The strain along [110] under uniaxial stress at which Hg2Pt (P4/mmm) reaches a target density

We searched for the strain along [110] under uniaxial stress at which the density of Hg2Pt (P4/mmm) equals 14.762 g/cm³ to within 0.008 g/cm³. All runs used PET-MAD-S 1.6 as implemented in UPET. No setting other than -3, -1.5, 0, +1.5 and +3 % is accessible to the calculations.

We started at 0 % and obtained 14.791 g/cm³. So far the result is too high. It is known that stretching a crystal usually lowers its density. The search therefore moves to +3 %. There the value is 14.722 g/cm³. A straight line through the last two runs reaches the target at about +1.3 %. The nearest available setting is +1.5 %, which gave 14.756 g/cm³. This lies within the tolerance of the target value. No further runs are needed.